Searching among crystals that contain germanium for a target effective electron mass

This section identifies a crystal among 11 crystals that contain germanium whose effective electron mass equals 0.81 mₑ within 0.02 mₑ. Each candidate is calculated in turn with GLLB-SC in GPAW. We relax all crystal structures with r2SCAN before these calculations. Earlier calculations provide the band gap of each candidate, listed in the following table.

```
candidate       structure  band gap (eV)
Hf2GeN4              Imma           2.40
Ge2TeS                 Cm           0.67
ZrSi2GeO8              P3           8.35
Si7GeC8              P3m1           3.14
Si5Ge7N16              P1           5.15
Ge2N2O             Cmc2_1           4.79
Si2Ge3Sn             Imm2           0.53
ZrZn4SiGeSnN8          P1           3.06
CaGe6N8              Imm2           4.89
MgGeAsP        I2_12_12_1           2.25
ZrSi3GeSnN8           R3m           2.17
```

The choice follows a trend from earlier results: among crystals that contain germanium, a larger band gap mostly comes with a larger effective electron mass.

We start with ZrSi3GeSnN8 and obtain an effective electron mass of 0.22 mₑ. This is too low, so we turn to a crystal with a larger band gap: ZrSi2GeO8, with a band gap of 8.35 eV, gives 0.80 mₑ. This crystal is therefore the one we look for, and the search ends.